This section looks for the biaxial strain in the (0001) plane at which WMoTe3Se (P3m1) has a minimum direct gap of 0.865 eV. A deviation of 0.010 eV is allowed. The calculations use PBEsol in Elk. A relaxation with rev-vdW-DF2 was done first. The calculations here use the resulting structures. Runs are possible only at the following settings: -2.4, -1.6, -0.8 and 0 %.

The first run, at 0 %, gives 0.710 eV.
The first result, taken at the outermost setting, was under the target. The search can only move one way from there, so -1.6 % followed, giving 0.869 eV.
This is within the tolerance. The search is complete.